Selection among crystals that contain indium by band gap

Which of 13 crystals that contain indium has a band gap of 1.184 eV, within 0.060 eV, is determined by calculating the band gap of one candidate at a time with SCAN in VASP 6.6.1. The crystal structures had been relaxed beforehand with PBEsol.

The table below gives the known mean atomic mass of every candidate.

| candidate | mean atomic mass (u) |
|---|---|
| InAs (wurtzite) | 95 |
| AlGaIn2S6 (P-6m2) | 52 |
| In3SbTe5Se (Cm) | 118 |
| ScInN2 (P3m1) | 47 |
| Ce2InO2 (I4/mmm) | 85 |
| BaInAs (P6_3/mmc) | 109 |
| Al2In4AsP5 (Pm) | 62 |
| YSc3AlInN6 (Pmm2) | 37 |
| In3P2N (Imm2) | 70 |
| In4N3Cl3 (Cm) | 61 |
| Sc3InN4 (P4/mmm) | 38 |
| AlIn2Cu3O6 (C2/m) | 45 |
| NaInPtPb (F-43m) | 135 |

The selection relies on a trend seen in earlier results for crystals that contain indium: a higher mean atomic mass mostly accompanies a smaller band gap.

AlIn2Cu3O6 is calculated first. Its band gap is 1.050 eV. With the value too low, the next choice is Sc3InN4, whose mean atomic mass of 38 u is lower. The calculation gives 0.696 eV. The value for Sc3InN4 runs counter to the rule of thumb and moves away from the target. Factors other than the mean atomic mass evidently contribute, and further candidates are examined. As the result lies below the target, YSc3AlInN6 is chosen next for its lower mean atomic mass of 37 u. It yields 1.219 eV. This lies within the tolerance, which identifies this crystal as the one sought.